Mean nearest-neighbour distance of YAlIn2N4 (P3m1) as a function of biaxial strain in the (0001) plane

The question is which biaxial strain in the (0001) plane brings the mean nearest-neighbour distance of YAlIn2N4 (P3m1) to 2.0900 Å, with a tolerance of 0.0009 Å. It is answered with PBE calculations in VASP. Only the following settings can be computed: 0, +0.75, +1.5 and +2.25 %.

Starting at 0 %, the result is 2.0850 Å. The last result is too low. Given that stretching a crystal usually moves its atoms apart, the search moves to +0.75 %. This setting yields 2.0906 Å. This meets the target within the tolerance. The search ends after two runs. From interpolation between the calculated points, 2.0900 Å corresponds to roughly +0.670 %.